Biaxial strain in the (010) plane as a control parameter for the density of KAg3Se2 (C2/m)

For KAg3Se2 (C2/m), the biaxial strain in the (010) plane required to bring the density to 5.88 g/cm³, within 0.01 g/cm³, was established by a series of PET-MAD-S 1.6 calculations with UPET 0.3.1. Runs can be performed only at the settings 0, +0.8, +1.6 and +2.4 %, and no intermediate values are accessible.

At 0 %, a value of 5.94 g/cm³ was obtained. The value obtained so far was too high. Since stretching a crystal usually lowers its density, the search moved to +1.6 %, which gave 5.82 g/cm³.

Linear estimation from the last two runs gives approximately +0.80 %. The calculation was therefore performed at +0.8 %, the nearest setting available, and gave 5.88 g/cm³. Agreement within the tolerance was thereby reached after three runs, and the search was ended.